**Crystals that contain sulfur with a given volume per atom**

The search seeks, among 12 crystals that contain sulfur, one with a volume per atom of 33.5 Å³ to within 0.7 Å³, calculating each candidate in turn with LDA in the unnamed code. Known values of mean atomic mass for the candidates are as follows.

| candidate | structure | mean atomic mass (u) |
|---|---|---|
| Li2S | antifluorite | 15 |
| LaPd3S4 | Pm-3n | 73 |
| ZrS | rock salt | 62 |
| CdS | P4/nmm | 72 |
| Cu2ZnSnS4 | I-4 | 55 |
| In2Ni3S2 | R-3m | 67 |
| BaS | rock salt | 85 |
| SnS2 | CdI2 type | 61 |
| WS2 | I-4m2 | 83 |
| PbS | zinc blende | 120 |
| MoS2 | P6_3/mmc | 53 |
| BeS | zinc blende | 21 |

Candidates are selected according to a trend among crystals that contain sulfur: earlier results show that a higher mean atomic mass mostly goes with a larger volume per atom. Starting with ZrS, the result is 16.9 Å³. Since the value is too low, PbS follows, with its higher mean atomic mass of 120 u. The result is 33.9 Å³. This crystal is therefore the one sought, and the search ends.